### Screening crystals of space group Amm2 by minimum direct gap

Using PBE in VASP 6.6.1, we calculate the minimum direct gap of 13 crystals of space group Amm2 one at a time until one comes to 1.642 eV, within 0.060 eV. The table below gives the volume per atom for each candidate, as obtained in earlier calculations.

| candidate | volume per atom (Å³) |
|---|---|
| NbPb2AsO6 | 16.3 |
| TiGe2SnO6 | 13.4 |
| AlGa3AsP3 | 21.5 |
| Al2In2AsP3 | 24.1 |
| ScNbSn2O6 | 14.4 |
| NbInGe2O6 | 14.8 |
| Ag5PS4Cl2 | 22.2 |
| KSn2BiO6 | 14.2 |
| Zn3CdTe4 | 31.2 |
| Na2LiS3 | 21.1 |
| Li2NbSbO6 | 14.6 |
| RbK5S6 | 32.2 |
| CaZn3Te4 | 34.8 |

Within crystals of space group Amm2, earlier results show the volumes per atom and minimum direct gaps mostly moving in opposite directions, with a larger volume per atom usually meaning a smaller minimum direct gap. This is what guides our choice.

We start with ScNbSn2O6, which gives 2.462 eV.

The value is too high. Al2In2AsP3 has a larger volume per atom, namely 24.1 Å³, so it comes next, giving 1.214 eV.

Going by a linear estimate through the last two results, the target lies at a volume per atom near 20.8 Å³. Among the remaining crystals, Na2LiS3 is closest with 21.1 Å³, and it gives 1.651 eV.

So this is the crystal in question, and no further candidates need to be checked.